Among 12 crystals of three elements, we search for one with an elastic constant C44 of 40 GPa within 3 GPa. Candidates are computed one by one using PET-OMAD-S in UPET. Earlier calculations give the volume per atom of each candidate, as listed below.

| candidate | volume per atom (Å³) |
|---|---|
| KZnSb (P6_3/mmc) | 30.43 |
| KAuF4 (I4/mcm) | 17.24 |
| LiGaC (half-Heusler) | 10.04 |
| Ga3InSb4 (P-43m) | 30.00 |
| GaIn2N3 (P3m1) | 14.14 |
| HfNi2Si2 (I4/mmm) | 13.26 |
| Mg2BrCl3 (P-6m2) | 26.42 |
| LiInSi (half-Heusler) | 19.92 |
| ScZn2Au (Heusler) | 15.75 |
| In7Au4Sb (P-43m) | 23.57 |
| Be2TeSe (I-42d) | 19.36 |
| InCuAu2 (P-6m2) | 17.03 |

Earlier results for crystals of three elements indicate that those with a larger volume per atom mostly have a lower elastic constant C44, which is used to guide the search.

1. For Be2TeSe, the first candidate, the calculated elastic constant C44 is 55 GPa.
2. A larger volume per atom is needed, and In7Au4Sb (23.57 Å³) is calculated next, returning 13 GPa.
3. The linear estimate for volume per atom is about 20.86 Å³. Of the remaining candidates, LiInSi (19.92 Å³) is nearest and returns 38 GPa.

The result matches the target of 40 GPa, so this crystal is the one sought.